### Finding the strain along [001] under uniaxial stress that gives TiO2 (I4_1/amd) a target band gap

At which strain along [001] under uniaxial stress does the band gap of TiO2 (I4_1/amd) reach 2.10 eV, within 0.01 eV? You answer this with LDA calculations in GPAW 26.7.0. Before these calculations, another method, PBEsol, relaxed the structures. You can run the calculation only at -2.4, -1.2, 0, +1.2 and +2.4 %.

The first run, at 0 %, gives 2.05 eV.

Too low, and with only one point you cannot tell the direction. The next run, at -1.2 %, gives 1.99 eV.

A straight line through the last two runs reaches the target at about +1.0 %. The nearest available setting is +1.2 %, which gives 2.10 eV.

The value is within the tolerance, and the search ends after three runs.